# Determination of the share of Te replaced by Se that yields a prescribed formation energy in GeSn3Te4 (R3m)

The share of Te replaced by Se at which the formation energy of GeSn3Te4 (R3m) reaches -0.375 eV/atom, within 0.007 eV/atom, is sought here by calculations with PBEsol in Quantum ESPRESSO 7.5. The settings considered here are restricted to 0, 25, 50, 75 and 100 %.

The first run, at 75 %, yields -0.327 eV/atom.

This value is too high, and a single run does not show in which direction to proceed, so a second run is made at 100 %. It gives -0.377 eV/atom.

This lies within the tolerance, and the search was concluded after two runs.